Finding the biaxial strain in the (010) plane that gives ZrTiPb2O6 (Pmm2) a chosen band gap

Which biaxial strain in the (010) plane gives ZrTiPb2O6 (Pmm2) a band gap of 3.621 eV, within 0.004 eV? Runs with HSE06 in VASP 6.6.1 settle it. Before these calculations, each structure was relaxed with PBE. Runs are possible only at the following settings: -2.4, -1.2, 0 and +1.2 %.

At 0 % the result is 3.678 eV. Too high. One point gives no direction, so the next run is at -1.2 %, with 3.660 eV. Right direction, too short a step. The next run goes on to -2.4 % and gives 3.622 eV. The result lies within the tolerance, so no further run is needed.